I want to know at what pressure the lattice parameter a of Al2SbP (P3m1) comes to 4.057 Å, within 0.002 Å, and I determine this from PET-MAD-S 1.6 calculations run in UPET 0.3.1. For this check, calculations are possible at 0, 0.5, 1 and 2 GPa only, and I cannot add intermediate settings.

At 0 GPa the result is 4.101 Å.

The value so far is too high. Since pressure usually shortens the lattice parameters, I moved to 1 GPa, which gave 4.078 Å.

A linear estimate from the last two points puts the target near 1.91 GPa. I ran the closest setting, 2 GPa, and got 4.057 Å.

That meets the target within tolerance. I ended the search after three runs.